# Identifying a crystal with a prescribed formation energy among crystals that contain tungsten

Among 10 crystals that contain tungsten, one with a formation energy of -0.4573 eV/atom within 0.0200 eV/atom is sought. Candidates are calculated one after the other with PET-OMAD-S using UPET 0.3.1.

The following table lists the volume per atom of the candidates, taken from earlier calculations.

\begin{tabular}{lrr}
\hline
candidate & structure & volume per atom (Å³) \\
\hline
TaWC2 & P3m1 & 13.2 \\
Ti2AlW & P4\_2/mmc & 15.6 \\
Ti2Ta4WC7 & Cm & 10.6 \\
ZrWC2 & R-3m & 11.3 \\
WMoSi4 & Cmmm & 13.3 \\
WMo2Si5Ge & Cm & 13.6 \\
WMo & P2\_1/m & 15.5 \\
NbAl7Rh3W & P312 & 14.8 \\
TaWC2 & P-6 & 11.4 \\
TiW6 & Fmmm & 15.7 \\
\hline
\end{tabular}

In selecting candidates, use is made of the observation, based on earlier results for crystals that contain tungsten, that a larger volume per atom is mostly associated with a higher formation energy.

For Ti2Ta4WC7, the first crystal considered, the formation energy comes out as -0.6926 eV/atom.

To raise the result, a candidate with a larger volume per atom is selected, namely ZrWC2 (11.3 Å³). It yields -0.4974 eV/atom.

Drawing a straight line through the two most recent results, the target corresponds to a volume per atom of roughly 11.4 Å³. Among the candidates left, TaWC2 (P-6), with 11.4 Å³, lies closest, and its calculation gives -0.0282 eV/atom.

None of the untried candidates has a volume per atom between 11.3 Å³ and 11.4 Å³, which is the range that the results and the guiding rule indicate for the wanted crystal. The search is therefore closed without a result. The nearest value obtained was -0.4974 eV/atom, for ZrWC2.